For KCl (rock salt), we searched for the share of K replaced by Rb yielding a volume per atom of 32.2 Å³ within 0.2 Å³, with each run calculated at the PET-OMAD-S level in UPET 0.3.1. Runs can be carried out only at 0, 25, 50, 75 and 100 %, with no intermediate settings.

We began at 50 %, which yields 32.9 Å³. As the value exceeds the target and one run alone gives no indication of direction, we tried 100 % next and obtained 35.0 Å³. The linear estimate based on the last two runs is about 33 %, and the closest setting that can be used, 25 %, gives 31.7 Å³. Between the neighbouring settings 25 % and 50 %, the result passes through the target of 32.2 Å³, yet neither of them lies within the tolerance. The setting 25 % comes closest, giving 31.7 Å³, and a straight line between the two results reaches the target at about 35 %.